We look for the share of Sb replaced by Bi that gives Ca4Sb2O (I4/mmm) a lattice parameter a of 4.734 Å, to within 0.003 Å, using r2SCAN in VASP. The only settings we can calculate are 0, 25, 50, 75 and 100 %.

First run at 0 %: 4.697 Å. Since the first run already uses an extreme setting and its value is too low, the search can only move one way. 25 % is next and gives 4.707 Å.

Drawing a straight line through the last two points puts the target near 93 %. At 100 %, the nearest option, we obtain 4.743 Å. A straight line through the last two runs reaches the target at about 81 %. The nearest available setting is 75 %, and it gives 4.729 Å. No setting meets the target. The neighbouring settings 75 % and 100 % bracket 4.734 Å, yet both miss the tolerance. 75 % comes closest at 4.729 Å, and linear interpolation puts the target near 84 %.